Screening point defects in crystals that contain selenium by change in volume per atom

Among 13 point defects in crystals that contain selenium, we look for one with a change in volume per atom of 3.185 % ± 0.300 %. Candidates are calculated one by one with r2SCAN+rVV10 in VASP. The distance to the site's neighbours of every candidate is known from earlier calculations and listed below.

```
candidate   crystal structure                      defect  mean distance to neighbours (Å)
PtSe2               CdI2 type  Hf-doped, cell of 27 atoms                             2.66
NbMoSe2S2               P-6m2  Sb-doped, cell of 24 atoms                             2.68
HfSe2               CdI2 type  Mo-doped, cell of 27 atoms                             2.62
Ga2SeS                  P-6m2  Cl-doped, cell of 32 atoms                             2.64
Pd2Te2SeS                  Pm   I-doped, cell of 24 atoms                             2.76
Pt2Se3S                  P3m1  Fe-doped, cell of 24 atoms                             2.38
Mo4Te5Se3                  Pm                      25% Al                             2.68
WSnSe4                  P-6m2  Ta-doped, cell of 24 atoms                             2.62
HgSe                   P3_221  Mn-doped, cell of 24 atoms                             2.53
Ge2SeS                     Pm                    12.5% As                             2.51
TiSnSe4                 P-3m1                      25% Bi                             3.25
V2Mo2Te7Se               P3m1                      25% Fe                             2.62
Hf2TeSe2S                P3m1  Sb-doped, cell of 24 atoms                             3.05
```

Among point defects in crystals that contain selenium, a larger distance to the site's neighbours has mostly gone with a larger change in volume per atom in earlier results, and the search uses this. The search starts with V2Mo2Te7Se with 25% Fe, which yields -0.652 %. Since the value falls short of the target, we pick I-doped Pd2Te2SeS, with a larger distance to the site's neighbours of 2.76 Å. Its result is 3.187 %. This crystal is the one that was looked for, so the search ends after two runs.